### Solution: choosing the biaxial strain in the (001) plane that gives VGa (Cmcm) its wanted density of states near the Fermi level

Problem: at which biaxial strain in the (001) plane does the density of states near the Fermi level of VGa (Cmcm) reach 0.65 states/eV per atom, within 0.01 states/eV per atom? Calculations with PBEsol in FLEUR answer this. The crystal structures were relaxed beforehand with another method, r2SCAN. Only the following settings are available: -1.5, -0.75, 0, +0.75 and +1.5 %.

To begin, 0 % is tried, giving 0.58 states/eV per atom. That is too low, and one run alone does not show which way to go, so a second run is made at -1.5 %. It gives 0.52 states/eV per atom. Drawing a straight line through the last two results puts the target at about +1.75 %, so +1.5 % is run next and gives 0.65 states/eV per atom. This is within the tolerance, so the search ends here.